In this example we ask at which strain along [111] under uniaxial stress the volume per atom of Sr2ZrTiO6 (Fm-3m) reaches 12.912 Å³, within 0.008 Å³. We answer the question with calculations using PBEsol in SIESTA 5.4.2. The calculations can be carried out only at the following settings: 0, +1, +2 and +3 %.

A first calculation is made at +3 %. The result is 13.082 Å³. Our result is too high, and we use what is known to decide the next step. As stretching a crystal usually gives it more volume, the appropriate setting is +1 %. With it we obtain 12.970 Å³.

The last two runs define a straight line, which crosses the target at approximately 0.0 %. At the nearest available setting, 0 %, we obtain 12.913 Å³. Since this value is close enough to the target of 12.912 Å³, the search is complete. It took three runs.

For reference, every run from the preceding steps is collected in the following table, in the order of execution.

\begin{tabular}{lr}
\hline
strain (\%) & volume per atom (Å³) \\
\hline
3 & 13.082 \\
1 & 12.970 \\
0 & 12.913 \\
\hline
\end{tabular}